Which strain along [100] under uniaxial stress brings the volume per atom of Zr2TiVC4 (Pmmm) to 11.59 Å³? We accept anything within 0.01 Å³. To find out, we run PBE in VASP. There are runs at 0, +1, +2 and +3 %. Those are the only settings we can use.

We start at 0 %. The result is 11.43 Å³. The value came out too low. What we know is that stretching a crystal usually gives it more volume. So +1 % is the sensible next step. It gives 11.49 Å³. A linear estimate from the last two points puts the target near +2.7 %. We run at +3 %, the closest available setting. That gives 11.63 Å³. The last two runs define a straight line. That line reaches the target around +2.4 %. So we go to +2 %, which gives 11.56 Å³. The search ends without a match. The results for +2 % and +3 % lie on either side of 11.59 Å³. These settings are neighbours, and neither is within the tolerance. +2 % is closest, with 11.56 Å³. Between them, a straight line crosses the target at about +2.4 %.